We look among 12 silicon-doped crystals that contain nitrogen for one with a maximum gap near the Fermi level of 0.788 eV, to within 0.100 eV. Each candidate is calculated separately with PBE in the unnamed plane-wave code.

For each candidate we already have the distance to the site's neighbours from previous calculations, as listed here:

```
candidate	crystal structure	defect	mean distance to neighbours (Å)
Sc3InN4	C2/m	Si-doped, cell of 32 atoms	2.08
AlGa5N6	Cm	Si-doped, cell of 48 atoms	1.79
AlGa2N3	P6_3mc	Si-doped, cell of 36 atoms	1.79
AlN	wurtzite	Si-doped, cell of 48 atoms	1.80
Ga5InN6	P3m1	Si-doped, cell of 36 atoms	1.81
BN	zinc blende	Si-doped, cell of 54 atoms	1.70
InAlN2	Cm	Si-doped, cell of 36 atoms	2.36
Al3BN4	Cmc2_1	Si-doped, cell of 64 atoms	1.78
Y2ScAlN4	R-3m	Si-doped, cell of 32 atoms	2.54
AlGaIn2N4	I-4	Si-doped, cell of 32 atoms	1.80
NaGe2N3	Cmc2_1	Si-doped, cell of 36 atoms	2.29
GaN	zinc blende	Si-doped, cell of 54 atoms	1.80
```

Earlier results for silicon-doped crystals that contain nitrogen show that those with a larger distance to the site's neighbours mostly have a smaller maximum gap near the Fermi level. We use this to guide the choice of the next candidate.

First up is Si-doped BN, with a calculated maximum gap near the Fermi level of 4.179 eV. To bring the value down toward the target, we try a larger distance to the site's neighbours. Si-doped InAlN2, at 2.36 Å, gives 0.373 eV. The last two results, joined by a straight line, indicate a distance to the site's neighbours of about 2.29 Å. The next candidate is therefore Si-doped NaGe2N3, whose distance to the site's neighbours of 2.29 Å is closest, and the calculation gives 0.837 eV. This crystal meets the target of 0.788 eV within the tolerance, so it is the one we were looking for, found after three runs.